A search among crystals of space group R-3m for a wanted value of minimum direct gap

Which of the 10 crystals of space group R-3m has a minimum direct gap within 0.100 eV of 5.169 eV? I calculated the candidates in turn with LDA, using FLEUR MaX-R8.1. The crystal structures had been relaxed with PBE+D3(BJ) before these calculations.

The mean atomic mass is already known for all candidates:

| candidate | mean atomic mass (u) |
|---|---|
| InP | 72.9 |
| CdCl2 | 61.1 |
| ZnCl2 | 45.4 |
| PbI2 | 153.7 |
| CaCl2 | 37.0 |
| ZrBrN | 61.7 |
| Y2Se3 | 82.9 |
| HgPbI4 | 152.6 |
| La2Se3 | 102.9 |
| In2S3 | 65.2 |

For crystals of space group R-3m, previous results indicate that the mean atomic mass and the minimum direct gap tend to move in opposite directions: where the mean atomic mass is higher, the minimum direct gap is mostly smaller. This informs the order of candidates.

For the first candidate, PbI2, the minimum direct gap comes out as 1.998 eV.

Too low, so In2S3 was next, as its mean atomic mass of 65.2 u is lower. The result was 0.782 eV.

Contrary to the expected trend, In2S3 took the result further from the target. The mean atomic mass alone does not decide the outcome. Since the result is below the target, I chose a crystal with a lower mean atomic mass, namely CaCl2 (37.0 u), which gave 5.120 eV.

This crystal is accordingly the one that was being looked for, and no further candidates need to be examined.